### Which strain along [010] under uniaxial stress gives the target volume per atom for Si7C (Amm2)

I searched for the strain along [010] under uniaxial stress that gave Si7C (Amm2) a volume per atom of 17.307 Å³ within 0.008 Å³, calculating each setting with PBEsol in GPAW. The calculations could only be run at -1, -0.5, 0, +0.5 and +1 %.

I started at 0 %, which gave 17.348 Å³. Since stretching a crystal usually gives it more volume and the current value was too high, the next run went to -0.5 %. That run gave 17.307 Å³. With 17.307 Å³ at -0.5 %, the target of 17.307 Å³ was met, after two runs.